The task is to locate the biaxial strain in the (001) plane at which ZnBeTe2 (P-4m2) reaches a minimum direct gap of 3.18 eV, with a tolerance of 0.01 eV. Calculations were done with TASK in GPAW. Before these calculations, all structures were relaxed using PBEsol. Runs are available only at -1.5, -0.75, 0, +0.75 and +1.5 %.

Run 1 was made at 0 % and gave 3.20 eV. Since the value is too high and the direction is not yet known, a second run was made at -1.5 %. It gives 3.26 eV. From the last two points, a linear estimate places the target at about +0.50 %. The run at +0.75 %, the closest setting, returns 3.18 eV. Since this is within tolerance, the search ends after three runs.